# Tuning the density of HfSn3O8 (Pmmm) through the biaxial strain in the (010) plane

The biaxial strain in the (010) plane is varied until the density of HfSn3O8 (Pmmm) lies within 0.020 g/cm³ of 6.778 g/cm³. The density is obtained with PBE in SIESTA. Only the settings 0, +1.5, +3 and +4.5 % are available for calculation.

The search starts at 0 %, which gives 7.128 g/cm³. The last result was too high. The relevant physical fact is that stretching a crystal usually lowers its density. Accordingly, +3 % was chosen next. This run gave 6.791 g/cm³. This result matches the target of 6.778 g/cm³ within the tolerance. The search ends here, after two runs.